**Identifying a crystal with a set elastic constant C12 among crystals that contain lead**

Which of 13 crystals that contain lead has an elastic constant C12 of 62 GPa, within 4 GPa? We calculate elastic constant C12 for one candidate at a time, at the PET-OMAD-S level with UPET 0.3.1. From earlier calculations, the volume per atom of every candidate is already known and is given in the following table.

| candidate | structure | volume per atom (Å³) |
|---|---|---|
| SiGe2Pb | I-42d | 25.8 |
| SiGe4Sn8Pb3 | P3m1 | 31.7 |
| KPb3 | R-3m | 32.1 |
| PbZrO3 | cubic perovskite | 14.2 |
| WPbSe4 | I4_1/a | 27.9 |
| Ge2SnPb3 | P3m1 | 33.6 |
| SiSnPb2P4 | I-4 | 24.4 |
| Ca4Cu2PbBi | R-3m | 25.3 |
| Ti6InPb | P-6m2 | 17.7 |
| MgPbTeSe | R3m | 26.9 |
| MgPbAs2 | P3m1 | 28.9 |
| TiPbN2 | P4/nmm | 14.0 |
| Ge2SnPb2C | I-4m2 | 25.8 |

Within crystals that contain lead, previous results link a larger volume per atom mostly to a lower elastic constant C12. The next candidate is chosen with this in mind.

For KPb3, the first candidate, the calculated elastic constant C12 is 12 GPa. A smaller volume per atom is needed, and MgPbTeSe (26.9 Å³) is calculated next, returning 30 GPa. Next comes Ti6InPb, whose volume per atom of 17.7 Å³ is closest to the linear estimate of 17.7 Å³. Its result is 254 GPa. Next is SiGe2Pb, whose volume per atom of 25.8 Å³ is larger. Its result is 42 GPa. The linear estimate for volume per atom is about 25.0 Å³. Of the remaining candidates, Ca4Cu2PbBi (25.3 Å³) is nearest and returns 29 GPa. With Ca4Cu2PbBi, the rule of thumb based on volume per atom fails, and the result moves away from the target. The search continues. Since the value is too low, SiSnPb2P4 is tried next, having a smaller volume per atom of 24.4 Å³. It yields 60 GPa. With this, the crystal sought is found after six runs.